At which share of Se replaced by S does the lattice parameter b of GaSe (single layer) reach 21.4815 Å, within 0.0400 Å? Calculations with LDA in CP2K answer this. Calculations can be run only at the settings 0, 16.7, 66.7, 83.3 and 100 %, so the answer has to be taken from among these values.

Starting at 100 %, the calculation gives 21.1500 Å. The first run used a setting at one end of the available range, and its result was too low. Only settings on one side of it remain, so the next run uses 83.3 %, which gives 21.3014 Å.

A linear estimate from the last two results places the target near 63 %, so the next run is at 66.7 %, the closest setting. It gives 21.4620 Å. This meets the target of 21.4815 Å within the tolerance, and no further runs are needed.

The following table records each of these runs in sequence, from the first to the last.

| share replaced (%) | b (Å) |
|---|---|
| 100 | 21.1500 |
| 83.3 | 21.3014 |
| 66.7 | 21.4620 |